I looked for the pressure at which InN (rock salt) has a mean nearest-neighbour distance of 2.3405 Å, within 0.0020 Å. The runs used SevenNet-0 in SevenNet 0.13.0. Keep in mind that the settings are limited to 0, 3, 6 and 12 GPa.

The starting point was 0 GPa, which gave 2.3555 Å.

So far the value is too high. Since pressure usually brings the atoms closer together, the next setting should be 3 GPa. It gives 2.3416 Å. This lies within the tolerance of the target. The search took two runs.